Here the question is at what biaxial strain in the (001) plane the strain normal to the plane of Al2In3P5 (I-4m2) comes to -2.121 % within 0.200 %, and it is answered by PET-OMat-S calculations run in UPET. Only the settings -2, -1, +1 and +2 % were accessible in the calculations.

The search begins at -1 %, where the result is 1.031 %. It is known that a crystal that is stretched in a plane usually gets thinner across it. With the current value too high, +2 % is chosen next and yields -2.166 %. With this value inside the tolerance, the search is complete.